Among 12 crystals that contain aluminium, one is sought whose minimum direct gap equals 1.9 eV to within 0.2 eV. Candidates are calculated one by one with PBEsol0 in PySCF 2.15.1. The crystal structures were relaxed beforehand with PBEsol. The table gives the known mean atomic mass for every candidate.

```
candidate    structure  mean atomic mass (u)
GaAl3N4          P-43m                 25.84
AlGa3Sb2As2      P-4m2                 78.69
Al2AsP           P-4m2                 39.96
ScAlN2            P3m1                 24.99
AlN           wurtzite                 20.49
Al2GaN3          P-3m1                 27.62
GaAlAs2           P3m1                 61.64
GaAlN2            P3m1                 31.18
AlIn3As3P         P3m1                 78.40
Al2PN             P3m1                 24.74
GaAlSb2           P3m1                 85.06
AlBAs2             R3m                 46.91
```

The choice is guided by earlier results for crystals that contain aluminium. In these, a higher mean atomic mass mostly accompanies a smaller minimum direct gap. The search starts with AlIn3As3P, which gives 1.5 eV. The result falls short of the target. The next candidate should have a lower mean atomic mass, and GaAlAs2, at 61.64 u, is chosen. It yields 2.0 eV. The search is complete. This crystal is the one that was looked for.